The biaxial strain in the (001) plane is sought at which GeO2 (rutile) has a strain normal to the plane of 0.64 %, within 0.06 %, using calculations with PBEsol in the unnamed plane-wave code. No settings other than -1, -0.5, +0.5 and +1 % were accessible to the calculations.

At +0.5 %, the first run yields -0.31 %. It is known that a crystal that is stretched in a plane usually gets thinner across it. As the current value is too low, the next run uses -0.5 % and gives 0.32 %. A linear estimate from the last two runs puts the target near -1.01 %. The closest setting available is -1 %, which gives 0.65 %. This is close enough to the target, and three runs suffice.